# Searching crystals of space group Pmmm that contain platinum for a given Fermi velocity

To find a crystal with a Fermi velocity of 4.93 ×10⁵ m/s, within 0.07 ×10⁵ m/s, candidates from a set of 8 crystals of space group Pmmm that contain platinum are calculated one by one. The calculations use r2SCAN+rVV10 in VASP. The crystal structures had been relaxed with PBEsol before these calculations were made.

The following table shows the mean atomic mass of all candidates, known in advance.

| candidate | mean atomic mass (u) |
|---|---|
| Fe2PdPt | 103.30 |
| CoNi2Pt | 92.85 |
| FeNi2Pt | 92.08 |
| AlFePtRh | 95.20 |
| AlCo2Pt | 84.98 |
| Fe2NiPt | 91.37 |
| Fe2CoPt | 91.43 |
| TiAlCoPt | 82.22 |

Among crystals of space group Pmmm that contain platinum, earlier results suggest that a higher mean atomic mass mostly goes with a higher Fermi velocity. The search uses this to choose the next candidate.

1. First, TiAlCoPt is calculated. Its Fermi velocity is 3.01 ×10⁵ m/s.
2. The last result is too low, so a crystal with a higher mean atomic mass is next: AlFePtRh, whose mean atomic mass is 95.20 u. It gives 3.33 ×10⁵ m/s.
3. To bring the result up, the search picks a crystal with a higher mean atomic mass: Fe2PdPt (103.30 u). It gives 4.94 ×10⁵ m/s.

This crystal meets the target of 4.93 ×10⁵ m/s, which ends the search.